Among 12 crystals that contain tungsten, which one has a maximum zone-centre phonon frequency without LO shift of 368.0 cm⁻¹, within 30.0 cm⁻¹? Calculations with PET-MAD-S 1.6 in UPET check one candidate at a time. The table below gives the volume per atom for each candidate. The values come from earlier calculations.

| candidate | structure | volume per atom (Å³) |
|---|---|---|
| AlWSe4 | C2/m | 21.75 |
| NbWMo2 | Heusler | 16.28 |
| W2Mo | CdI2 type | 15.86 |
| MgWO4 | I4_1/amd | 12.61 |
| NbWO4 | I-4m2 | 11.34 |
| MgWS4 | P2/c | 20.23 |
| Ti2WMoO8 | Cm | 12.21 |
| AlHgW2O8 | C2/c | 11.60 |
| Ru3WN4 | P-3m1 | 10.22 |
| TaCu2W | Heusler | 14.12 |
| ReW2 | Fmmm | 15.51 |
| WSe3 | P4/ncc | 28.39 |

For crystals that contain tungsten, those with a larger volume per atom mostly have a lower maximum zone-centre phonon frequency without LO shift. This guides the choice.

We begin with Ti2WMoO8 and get 831.4 cm⁻¹. That is too high. So a crystal with a larger volume per atom is next: MgWS4, with 20.23 Å³. It gives 463.0 cm⁻¹. The last two results give a straight line. The target lies at a volume per atom of about 22.30 Å³. Of the candidates left, AlWSe4 is closest (21.75 Å³). It gives 357.2 cm⁻¹. So this is the crystal we wanted. It meets 368.0 cm⁻¹.